# How the Debye temperature of ZnCd2Te3 (C2) depends on share of Te replaced by S

We want the share of Te replaced by S at which ZnCd2Te3 (C2) has a Debye temperature of 192.69 K, give or take 6.00 K. I used Stillinger-Weber in LAMMPS to find it. Any run would have to use one of 0, 16.7, 50 and 83.3 %.

I started at 50 %. That gives 253.73 K. That is too high. One run doesn't show which way to go, so I made a second one at 16.7 %. It gives 211.39 K. A straight line through the last two runs reaches the target at about 2 %. The nearest available setting is 0 %, which gives 195.79 K. This is close enough to 192.69 K. The search ends after three runs.